**Finding the biaxial strain in the (001) plane that gives La3AlC (Pm-3m) a chosen mean nearest-neighbour distance**

Which biaxial strain in the (001) plane gives La3AlC (Pm-3m) a mean nearest-neighbour distance of 2.8238 Å? A deviation of up to 0.0040 Å is accepted. The mean nearest-neighbour distance is calculated with PET-MAD-S 1.6 in UPET. The available settings are -3, -1.5, 0, +1.5 and +3 %. No others can be computed.

The first setting tried is +1.5 %. It yields 2.8121 Å. The value so far is too low. Since stretching a crystal usually moves its atoms apart, the next setting is +3 %. It gives 2.8226 Å. The target is 2.8238 Å, and this result lies within the tolerance. We stop here.